This problem asks for the biaxial strain in the (10-10) plane that brings the density of Li6AsP (P-6m2) to 1.830 g/cm³, within 0.007 g/cm³. Each run is a PBE calculation in GPAW 26.7.0. Calculations can be carried out only at the following settings: 0, +1.5, +3 and +4.5 %.

The search begins at +3 %, where the result is 1.874 g/cm³.

With the value too high, the choice of the next setting follows from physics: stretching a crystal usually lowers its density. The run at +4.5 % gives 1.827 g/cm³. This lies within the tolerance of the target value, and no further runs are needed.